Finding the right biaxial strain in the (001) plane for the Poisson's ratio of CaS (rock salt)

Our aim was to tune the biaxial strain in the (001) plane until the Poisson's ratio of CaS (rock salt) came within 0.001 of 0.233. All runs were done in Quantum ESPRESSO 7.5 with PBEsol. Only the settings -1.5, -0.75, 0, +0.75 and +1.5 % were possible for the runs.

At 0 %, the result is 0.222. That falls short of the target. To find out which direction helps, we made a second run at -0.75 % and got 0.228. The linear estimate from the last two runs is about -1.38 %. We used -1.5 %, the nearest available setting, which gives 0.233. That is within the tolerance, so the search stops here.